**Determination of the biaxial strain in its plane that yields a target maximum zone-centre phonon frequency without LO shift in WMoS4 (single layer)**

Using GPAW 26.7.0 at the PBEsol level, we search for the biaxial strain in its plane at which the maximum zone-centre phonon frequency without LO shift of WMoS4 (single layer) equals 453 cm⁻¹ within 2 cm⁻¹. The available runs are restricted to settings of 0, +1.5, +3 and +6 %.

The search starts at 0 % and returns 460 cm⁻¹. A result that is too high at the outermost setting leaves only one direction open. The subsequent run therefore used +1.5 %, for which the value was 453 cm⁻¹. The result agrees with the target of 453 cm⁻¹ within the tolerance, which concludes the search.